Search of crystals of two elements for a specified value of density of states near the Fermi level

Calculations with TPSS in Quantum ESPRESSO are carried out on 12 crystals of two elements, one at a time, to find one with a density of states near the Fermi level of 0.598 states/eV per atom, within 0.030 states/eV per atom. The crystal structures used in these calculations had previously been relaxed with r2SCAN.

The mean atomic mass is already known for each candidate and is listed in the following table.

| candidate | structure | mean atomic mass (u) |
|---|---|---|
| MoP2 | Cmc2_1 | 53 |
| Zr2Si | P-62m | 70 |
| BP | WC type | 21 |
| NbMo | CsCl type | 94 |
| TiSi | Pnma | 38 |
| PdO | wurtzite | 61 |
| TiS | WC type | 40 |
| TaC | rock salt | 96 |
| WP | WC type | 107 |
| TaW3 | Cu3Au type | 183 |
| BP | NiAs type | 21 |
| TaCo3 | Cu3Au type | 89 |

For crystals of two elements, previous results indicate that the density of states near the Fermi level is mostly higher where the mean atomic mass is higher. The next candidate is chosen on this basis. TiSi is taken as the first candidate. The calculated density of states near the Fermi level is 0.297 states/eV per atom. Since the result falls short of the target, the next candidate should have a higher mean atomic mass. Zr2Si, at 70 u, is selected and yields 0.728 states/eV per atom. The straight line through the two latest results reaches the target at a mean atomic mass near 60 u. PdO, whose mean atomic mass of 61 u is the closest among those left, gives 0.592 states/eV per atom. With this result the search is complete after three runs. The crystal matches 0.598 states/eV per atom within the tolerance.